The question was at which share of Ni replaced by Co the net spin moment per atom of Ni3BrCl5 (Cm) reaches 0.72 μB, within 0.02 μB. We answered it with PBEsol calculations in GPAW 26.7.0. All calculations started from structures that had been relaxed with rev-vdW-DF2. Only the settings 0, 33.3, 66.7 and 100 % were available for the runs.

The search began at 0 %. The result was 0.67 μB. After the first run at the end of the range gave too low a value, the only settings left were on one side of it. We ran 66.7 % next. The result was 0.89 μB.

With the target between the runs at 0 % and 66.7 %, we chose 33.3 % from the range between them. The result was 0.78 μB. We found no setting that hit 0.72 μB within the tolerance. The neighbouring settings 0 % and 33.3 % fell on either side of it, and the closer result came from 0 %, at 0.67 μB. A straight line through both results crossed the target near 15 %.